Our goal here: a lattice parameter a of 4.024 Å for Zn4Te2SeS (Amm2), within 0.005 Å, by choosing the right pressure. All runs are done with PBEsol in Quantum ESPRESSO. Calculations are limited to this set: 0, 2, 4 and 6 GPa.

Our starting point is 0 GPa, with a result of 4.098 Å. A value that is too high has to be corrected, and because pressure usually shortens the lattice parameters, the correction means going to 4 GPa. That run gives 4.021 Å. That is close enough to 4.024 Å, and the search ends after two runs. Between the runs, an interpolation puts exactly 4.024 Å at roughly 3.84 GPa.